## Searching crystals of space group I-42d for a target elastic constant C33

Among 10 crystals of space group I-42d, which one has an elastic constant C33 of 89.9 GPa, within 8.0 GPa? We calculate the elastic constant C33 one candidate at a time with PBE in VASP 6.6.1. Here is the formation energy for each candidate, taken from earlier calculations:

| candidate | formation energy (eV/atom) |
|---|---|
| MgSnN2 | -0.34 |
| LiInS2 | -0.95 |
| GeSiC2 | 0.05 |
| ZnGeAs2 | -0.16 |
| SiSe2 | -0.42 |
| Si2PbN4 | -0.24 |
| GeSe2 | -0.26 |
| LiBS2 | -0.80 |
| SiS2 | -0.63 |
| SiPbC2 | 0.62 |

Earlier results for crystals of space group I-42d show that a higher formation energy mostly goes with a higher elastic constant C33, and we use that to pick the next candidate.

Our first pick is SiSe2. It comes out at 35.5 GPa. We're below the target, so we pick ZnGeAs2, whose formation energy of -0.16 eV/atom is higher. That gives 92.7 GPa. So this is the crystal we were looking for.